At what pressure does the mean nearest-neighbour distance of W3MoS8 (Imm2) come to 2.4051 Å within 0.0010 Å? I determined this with rev-vdW-DF2 calculations in VASP 6.6.1. The available runs cover 0, 2, 4 and 8 GPa and nothing in between.

Starting at 0 GPa, I obtain 2.4136 Å. With the value too high, I used what is known from physics: pressure usually brings the atoms closer together. That pointed me to 4 GPa, and the run gave 2.4019 Å. A linear estimate gives about 2.9 GPa. The nearest available setting is 2 GPa, and there the value is 2.4075 Å. No available setting hits the target of 2.4051 Å within the tolerance. It lies between the results of 2 GPa and 4 GPa, which are next to each other. Of these two, 2 GPa comes closest, giving 2.4075 Å. By a straight line between them, the target would be reached at about 2.9 GPa.